**Tuning LiH (rock salt) to a chosen uniaxial stress by varying the strain along [111] under uniaxial stress**

Using UPET with PET-MAD-S 1.6+D3(BJ), we search for the strain along [111] under uniaxial stress at which LiH (rock salt) has a uniaxial stress of -1.1 GPa, to within 0.2 GPa. Runs can be done at -2, -1, +1 and +2 %, but not at any setting in between or beyond.

The search begins at -2 %, with a result of -2.3 GPa.

The current result is too low. Given that more stretching needs more tensile stress, the setting -1 % is the sensible next step, and it yields -1.1 GPa.

That falls close enough to -1.1 GPa, and the search is done.